Target: a volume per atom of 11.53 Å³ for Ge5C7 (P3m1), give or take 0.02 Å³. The setting to find is the pressure. Calculations are done with rVV10 in the unnamed plane-wave code. The available settings are 0, 1, 2 and 4 GPa. There are no runs at any other setting.

We start at 1 GPa. That gives 11.82 Å³.

The value so far is too high. Since pressure lowers the volume per atom, the next setting to try is 2 GPa, on the side that this points to. It gives 11.71 Å³.

On a straight line through the last two results, the target sits at about 3.6 GPa. At 4 GPa, the nearest setting, we get 11.52 Å³.

That is close enough to 11.53 Å³, within the tolerance, so the search ends after three runs.